### Search over thickness of a film with (110) faces for a target electron affinity in CdSe (zinc blende)

This report covers a search for the thickness of a film with (110) faces that gives CdSe (zinc blende) an electron affinity of 4.15 eV within 0.03 eV, based on PBEsol calculations in PySCF 2.15.1. Relaxation of the structures had been done separately with PBE. Runs can only be made at the following settings: 4.4, 6.6, 8.8 and 11 Å.

The first run, at 11 Å, gives 4.47 eV. With 6.6 Å, the next run gives 4.15 eV. This follows from the first run, which used the outermost setting and returned a value that was too high, so only one side of the range was left to search. This agrees with the target within tolerance, which ends the search.